### Which of the crystals of space group P3m1 that contain oxygen reaches the wanted elastic constant C12?

We search 11 crystals of space group P3m1 that contain oxygen for one with an elastic constant C12 of 103.6 GPa, within 3.0 GPa, and calculate the elastic constant C12 with MACE-MPA-0 in MACE 0.3.16 for one candidate at a time.

For each candidate, the formation energy is already known from earlier calculations:

```
candidate  formation energy (eV/atom)
LaErO3                         -3.622
Mg3ZnO4                        -2.457
MgHg3S3O                       -0.545
LaAgTeO                        -1.573
LiYTeO                         -1.930
MgHgO2                         -1.493
SrPbO3                         -1.689
Zn3CuO4                        -1.301
ZrHgCO                         -0.557
MgZn5O6                        -1.771
SrCeO3                         -3.269
```

The search relies on earlier results for crystals of space group P3m1 that contain oxygen, in which a higher formation energy mostly comes with a lower elastic constant C12.

First we calculate MgHgO2 and obtain 62.0 GPa. The last value lies below the target, so the next candidate needs a lower formation energy. We choose Mg3ZnO4 (-2.457 eV/atom), which gives 103.5 GPa. The result identifies this crystal as the one sought, which completes the search.